Setting the mean nearest-neighbour distance of Ga3AlAs4 (I-42m) by adjusting the biaxial strain in the (100) plane

I want the biaxial strain in the (100) plane at which Ga3AlAs4 (I-42m) has a mean nearest-neighbour distance of 2.462 Å, to within 0.001 Å. To find it, I run GFN1-xTB calculations in tblite. Runs are only possible at 0, +0.5, +1 and +1.5 %.

My first calculation is at 0 %, and the result is 2.450 Å. +1 % is the next setting I try, because the value is too low and stretching a crystal usually moves its atoms apart. It yields 2.459 Å. I draw a straight line through the last two results. It meets the target near +1.33 %, so I run at +1.5 %, the closest setting, and get 2.462 Å. The result lies within the tolerance, and I end the search.